At what thickness of a film with (10-10) faces does AlAs (wurtzite) have a surface energy of 0.706 J/m², within 0.001 J/m²? This is determined by calculation, using PBEsol in GPAW 26.7.0. Runs are limited to 3.5, 6.9, 10.4 and 13.9 Å, and no intermediate settings are available.

At 3.5 Å the result is 0.620 J/m². The first result, taken at the end of the range, falls short of the target. That leaves settings on one side only, and 6.9 Å is tried next, giving 0.696 J/m².

The change was in the right direction but insufficient, so we went on to 10.4 Å, which gives 0.706 J/m². The result is within tolerance of the target of 0.706 J/m², and the search closes here.